Of 16 crystals that contain silicon, one was sought with a minimum direct gap of 3.1 eV, within 0.2 eV. The minimum direct gap was calculated candidate by candidate, using PBEsol in VASP. The calculations started from structures already relaxed with r2SCAN. The table gives the known mean atomic mass of every candidate.

```
candidate         mean atomic mass (u)
SiGe2 (Imm2)                      57.8
HfSi2GeO8 (P3m1)                  36.3
SiGe2SnO8 (Imm2)                  35.0
Hf2Si2SO7 (Cm)                    46.4
ZrSi2GeO8 (P3)                    29.0
Ti2Si3C5 (P3m1)                   24.0
SiGe (P2_1)                       50.4
SiGe5N8 (Pm)                      35.9
SiGeO4 (Cmmm)                     27.5
SrGaSiH (P3m1)                    46.6
SiC (P3m1)                        20.0
GaCuSiO4 (Cc)                     32.2
SiO2 (I4/mmm)                     20.0
SiGeO4 (P2/c)                     27.5
SiGe (wurtzite)                   50.4
ZrSiC2 (P6_3mc)                   35.8
```

Previous results for crystals that contain silicon had shown that the minimum direct gap was mostly smaller where the mean atomic mass was higher. This was used to pick candidates.

The search began with SiGe2SnO8. Result: 1.8 eV.

Result too low. Moved to a lower mean atomic mass with Ti2Si3C5 (24.0 u): 1.2 eV.

The run on Ti2Si3C5 did not follow the rule of thumb and took the result away from the target. Other factors besides the mean atomic mass were at work. The search went on. To bring the value up toward the target, a lower mean atomic mass was tried: SiC, at 20.0 u, which gave 3.0 eV.

The value fell within the tolerance, so the search ended with this crystal.